# Finding the biaxial strain in the (001) plane that gives CoIr2Ru (C2/m) a chosen volume per atom

The task is to find the biaxial strain in the (001) plane at which CoIr2Ru (C2/m) has a volume per atom of 13.9 Å³, within 0.1 Å³, using MACE-MPA-0 in MACE. The choice is limited to -1.6, -0.8, 0, +0.8 and +1.6 %, since runs are possible only there.

At 0 %, the first run gives 13.6 Å³. The value so far is too low. Since stretching a crystal usually gives it more volume, the next setting is +1.6 %, which gives 13.9 Å³. The search therefore ends, since the result is within the tolerance.